**Crystals that contain magnesium: a search by minimum direct gap**

Here we have 10 crystals that contain magnesium, and we look for one with a minimum direct gap of 2.598 eV, within 0.100 eV. The minimum direct gap is calculated for one candidate at a time with HSEsol in the unnamed code. The crystal structures themselves come from an earlier relaxation with PBEsol, a separate method. Here is the mean atomic mass of each candidate, which is already known:

```
candidate    structure  mean atomic mass (u)
MgGeN2            P3m1                 31.24
MgSnN2            P3m1                 42.76
MgTiGeO5          Amm2                 28.10
MgSiN2            P3m1                 20.10
MgHgH3F           Amm2                 41.15
Sr2MgMoO6         I4/m                 39.15
MgO          rock salt                 20.15
Mg3Zn2O5          R-3m                 28.37
MgZn5O6           P3m1                 37.27
Mg3Zn2CdSe6       P31m                 65.83
```

Here is a helpful pattern from earlier results: among crystals that contain magnesium, the minimum direct gap mostly falls as the mean atomic mass rises. So we let the mean atomic mass guide our choice.

1. The first candidate is Mg3Zn2O5, which gives 4.643 eV.
2. The value is above the target. We move to a higher mean atomic mass and pick MgHgH3F, with 41.15 u, which gives 1.465 eV.
3. A straight line through the last two results puts the target at a mean atomic mass of about 36.59 u. Of the crystals left, MgZn5O6 comes nearest, with 37.27 u, and it gives 2.666 eV.

This crystal meets the target of 2.598 eV, so no more candidates need to be checked. In total the search took three runs.